We want to find the biaxial strain in the (001) plane at which the in-plane stress of SnSiO4 (Pc) comes to −0.69 GPa, to within 0.10 GPa, and use r2SCAN calculations in VASP for this purpose. We cannot choose the setting freely, because runs are possible only at -2, -1, +1 and +2 %.

At +1 %, the starting point, the result is 0.68 GPa.

Our current result is too high. We know from physics that more stretching needs more tensile stress. This points to −1 % as the next setting, and the calculation gives −0.76 GPa.

This agrees with the target within the tolerance, which concludes the search.

Interpolating between the calculated points gives about −0.90 % as the setting for exactly −0.69 GPa.